For Zr5HfN6 (P2/m), we search for the biaxial strain in the (001) plane that gives a mean nearest-neighbour distance of 2.291 Å within 0.001 Å, calculating each setting with PET-OMat-S in UPET. Keep in mind that calculations are available only at -1.2, 0, +1.2 and +2.4 %, so the answer has to be one of these settings.

At 0 %, the first calculation yields 2.273 Å. So far the result is too low. Recall that stretching a crystal usually moves its atoms apart. Following that, we try +1.2 % next and obtain 2.282 Å. The linear estimate through the last two runs is about +2.4 %. At +2.4 %, the nearest setting available, the result is 2.291 Å. That is within the tolerance, which ends the search after three runs.

The table below lists all runs described above, in the order in which they were made.

```
strain (%)  mean nearest-neighbour distance (Å)
0                                         2.273
1.2                                       2.282
2.4                                       2.291
```